Among 15 films that contain sulfur, the search is for a crystal with an ionisation energy of 5.5 eV, within 0.1 eV, and the candidates are taken one by one and calculated with PBE using VASP 6.6.1. The crystal structures used in these calculations had previously been relaxed with PBEsol. As a starting point, the table below collects the band gap of each candidate, as obtained in earlier calculations.

```
candidate           crystal structure                     film  band gap (eV)
ZrHfS4(010)                    P2_1/m                    5.6 Å            0.7
MgSnS2(001)                         –  10 Å, Sn at the surface            0.7
BaS(110)                    rock salt                   20.2 Å            1.6
ZnCd2SeS2(010)                   Imm2                   18.2 Å            1.4
Ge3Sn3Te3SeS2(010)                 Cm                   18.6 Å            0.5
Cd2SeS(11-20)                    P3m1                    6.3 Å            1.9
CdSbS2Br(010)                    C2/m                    7.8 Å            1.9
MgS(001)                            –  10 Å, Mg at the surface            2.9
Hg2TeS(11-20)                     R3m                    4.4 Å            1.3
PdS2(010)                        Pbca                    5.6 Å            0.7
Sc2GeS4(100)                    I-4m2                    5.2 Å            1.0
Pb2TeS(010)                      C2/m                   11.0 Å            0.2
Pb6Te3Se2S(010)                  C2/m                   13.2 Å            0.7
Pb5Te2S3(11-20)                  R-3m                    8.6 Å            1.0
Sc2CS(11-20)                     P3m1                    5.6 Å            1.0
```

For films that contain sulfur, earlier results indicate that a larger band gap mostly comes with a higher ionisation energy. This relation is used to direct the search.

1. The first crystal calculated is Ge3Sn3Te3SeS2(010), which gives 4.5 eV.
2. Because the value is below the target, Hg2TeS(11-20) is tried next, since its band gap of 1.3 eV is larger. It returns 5.2 eV.
3. A straight line through the last two results puts the target at a band gap of about 1.6 eV. Among the remaining candidates, BaS(110) comes nearest, with 1.6 eV, and it gives 3.8 eV.
4. This result for BaS(110) departs from the expected trend and moves away from the target, a sign that other factors besides the band gap play a part. The search is therefore continued. Because the value is below the target, MgS(001) is tried next, since its band gap of 2.9 eV is larger. It returns 5.6 eV.

With this result, the crystal in question is identified as the one that was sought, after four runs in total.